### Selecting from crystals of the CsCl type by Debye temperature

The aim is to find, among 10 crystals of the CsCl type, one with a Debye temperature of 333 K (tolerance 9 K). Candidates are calculated one by one using SevenNet-0 in SevenNet. Earlier calculations give the following values of mean nearest-neighbour distance for the candidates:

| candidate | mean nearest-neighbour distance (Å) |
|---|---|
| TiRu | 2.6722 |
| WMo | 2.7533 |
| GdAg | 3.1893 |
| InRh | 2.8076 |
| AlIr | 2.6141 |
| BaZn | 3.5670 |
| AlRh | 2.6018 |
| AlCo | 2.4725 |
| ScPt | 2.8646 |
| MgAg | 2.8924 |

Earlier work on crystals of the CsCl type suggests that their mean nearest-neighbour distances and Debye temperatures mostly move in opposite directions, a larger mean nearest-neighbour distance going with a lower Debye temperature. That guided the selection here. AlCo is calculated first and gives 515 K. As the result exceeds the target, the next candidate has a larger mean nearest-neighbour distance. MgAg (2.8924 Å) yields 181 K. Draw a straight line through the last two results. It reaches the target near a mean nearest-neighbour distance of 2.7013 Å. The closest remaining candidate is TiRu (2.6722 Å), and it gives 339 K. The search ends with this crystal, whose result is within the tolerance.